At which biaxial strain in the (001) plane does the density of Ba3PbO (Pm-3m) reach 6.688 g/cm³, within 0.010 g/cm³? I answered this with PBE+D3(BJ) calculations in Quantum ESPRESSO. I have -2.4, -1.6, -0.8 and 0 % to choose from when setting up runs, and nothing in between.

The first run, at 0 %, gives 6.469 g/cm³. The result so far is too low. Since stretching a crystal usually lowers its density, I moved to -0.8 %, which gives 6.543 g/cm³. A straight line through the last two runs reaches the target at about -2.37 %. The nearest setting available is -2.4 %, which gives 6.692 g/cm³. That is close enough to 6.688 g/cm³, so I ended the search here.